To find the biaxial strain in the (0001) plane that gives Ga2In2Se3S (P3m1) a minimum direct gap of 0.310 eV within 0.030 eV, I ran a series of PBE+D3(BJ) calculations with VASP. I could run the calculations only at the following settings: -2, -1, 0, +1 and +2 %.

A first run at +1 % resulted in 0.401 eV. The value was too high. Since one run alone does not indicate the direction, a second run followed at +2 %, giving 0.292 eV. Since this value lies within the tolerance, no further runs were needed, and the search took two runs in total. An interpolation between the runs places the exact value of 0.310 eV at about +1.83 %.